In this part we want to find the thickness of a film with (11-20) faces at which the ionisation energy of GaAlAs2 (R3m) reaches 5.20 eV, within 0.01 eV. To answer this we ran calculations with PBE in GPAW 26.7.0. The runs were limited to 4.1, 6.1, 8.1 and 10.2 Å, so no other settings were available to us.

We started at 4.1 Å and got 5.44 eV. The value from the first run, at the extreme setting, was too high. With only one direction left to go, we moved on to 8.1 Å. This run gave 5.18 eV.

With the target between the values at 4.1 Å and 8.1 Å, the obvious next step is 6.1 Å, which lies in between: 5.20 eV. This is close enough to 5.20 eV, and we are done after three runs.